Finding the biaxial strain in the (11-20) plane that gives Li8PbO6 (R-3) the wanted density

At which biaxial strain in the (11-20) plane does the density of Li8PbO6 (R-3) come to 4.14 g/cm³, within 0.01 g/cm³? Calculations with MACE-MPA-0 in MACE 0.3.16 answer this. Runs are possible at -3, -2, -1 and 0 % and at no other setting.

Starting at -3 %, the calculation gives 4.29 g/cm³. With the result too high, the choice of the next setting follows from the fact that stretching a crystal usually lowers its density. Running -2 % gives 4.24 g/cm³.

A straight line through the last two runs reaches the target at about 0.0 %. The nearest available setting is 0 %, which gives 4.14 g/cm³. That result is close enough to 4.14 g/cm³, and the search stops.